r2SCAN calculations in VASP are run on 12 crystals of space group P4mm that contain oxygen, one at a time, until one shows a density of 7.87 g/cm³ within 0.10 g/cm³. The following table gives the mean atomic mass, already known, for each candidate.

```
candidate	mean atomic mass (u)
MgZn2CdO4	41.4
TiGeO3	33.7
WMoP2O10	35.8
InAg2SbO5	59.1
LaAg2BiSe2O2	94.2
CaTi2SnO6	35.1
AgNbO3	49.8
CaZrPb2O6	64.2
BaSrTi2O6	41.7
BaSrZrHfO6	59.1
HfSnPb2O6	80.8
Mg2ZnCdO4	36.3
```

The choice follows a trend from earlier results for crystals of space group P4mm that contain oxygen: where the mean atomic mass is higher, the density is mostly higher as well.

1. The first calculation, for BaSrTi2O6, gives a density of 5.53 g/cm³.
2. To raise the value, the next choice has a higher mean atomic mass: CaZrPb2O6, with 64.2 u, giving 7.15 g/cm³.
3. By a linear estimate, the target corresponds to a mean atomic mass of about 74.2 u. The next candidate is HfSnPb2O6, nearest at 80.8 u, which gives 9.62 g/cm³.

The search ends without a match. Based on the results so far and the rule guiding the search, the wanted crystal should have a mean atomic mass between 64.2 u and 80.8 u, but none of the untried candidates falls in that range. The closest result was that of CaZrPb2O6, at 7.15 g/cm³.